Using VASP with r2SCAN, the band gap was computed candidate by candidate to find which of 9 crystals of space group Cc comes to 2.488 eV within 0.100 eV. The mean atomic mass is already known for every candidate and is listed below.

| candidate | mean atomic mass (u) |
|---|---|
| SiGeSnSe6 | 77.03 |
| GaIn2AsP2 | 72.71 |
| BaHfGe2Cl | 99.31 |
| WSnO5 | 54.65 |
| Ga2Te2Se | 94.72 |
| ZrSiN2O | 32.66 |
| AgHgAsTe3 | 127.70 |
| Si5GeN8 | 23.22 |
| Na4PbO3 | 43.39 |

Since, for crystals of space group Cc, a higher mean atomic mass has mostly been found together with a smaller band gap, this trend served as a guide for the choice.

To begin, SiGeSnSe6 is taken, giving a band gap of 1.556 eV.

Since the value falls short, a candidate with a lower mean atomic mass comes next. That is WSnO5 (54.65 u), which gives 1.887 eV.

Below target. Next is Na4PbO3, chosen for its lower mean atomic mass (43.39 u), with the result 2.427 eV.

This matches 2.488 eV within the tolerance, and the search ends with this crystal.